The question is which biaxial strain in the (0001) plane gives Hf2CrN3 (P-3m1) a mean nearest-neighbour distance of 2.1909 Å, to within 0.0020 Å. I answered it with PET-OMat-S calculations in UPET 0.3.1. Runs are only available at 0, +1.5, +3 and +4.5 %.

First run at 0 %, result 2.1768 Å. Stretching a crystal usually moves its atoms apart. With the current value too low, that points to +3 %, and the run there gives 2.2048 Å. The last two runs, joined by a straight line, put the target near +1.5 %. The closest available, +1.5 %, gives 2.1896 Å. That is close enough, so the search stops after three runs.